Adjusting biaxial strain in the (100) plane to reach a set minimum direct gap for WMo2TeO12 (P4)

Task: find the biaxial strain in the (100) plane at which the minimum direct gap of WMo2TeO12 (P4) reaches 2.246 eV, within 0.005 eV. Calculations use GLLB-SC in GPAW. Prior to these calculations, all structures had been relaxed with r2SCAN. Runs can only be made at the following settings: -2.25, -1.5, -0.75 and 0 %.

The first run, at 0 %, gives 2.176 eV. With -1.5 %, the next run gives 2.248 eV. This follows from the first run, which used the outermost setting and returned a value that was too low, so only one side of the range was left to search. That meets the target of 2.246 eV within the set tolerance, so no further runs are needed.